Aim: a crystal among 9 crystals of space group R-3m that contain silver with an elastic constant C33 of 110 GPa, within 8 GPa. Method: SevenNet-l3i5 in SevenNet 0.13.0, one candidate at a time.

From earlier calculations I already have the mean nearest-neighbour distance for every candidate:

```
candidate,mean nearest-neighbour distance (Å)
AlAgTe2,2.897
LaAgO2,2.163
YAgO2,2.142
Al3GaAg4O8,1.994
Al2Cu3Ag3,2.559
V2GaAg4Si,2.758
InAgO2,2.139
ScAgO2,2.109
Cu3Ag2,2.614
```

For crystals of space group R-3m that contain silver, earlier results show the mean nearest-neighbour distance and the elastic constant C33 mostly moving in opposite directions: a larger mean nearest-neighbour distance, a lower elastic constant C33. I choose the candidates with this in mind. I start with LaAgO2. Its elastic constant C33 comes out as 203 GPa. The last value is too high. I continue with Al2Cu3Ag3, whose mean nearest-neighbour distance of 2.559 Å is larger, and get 110 GPa. With this crystal the target is met, and I end the search after two runs.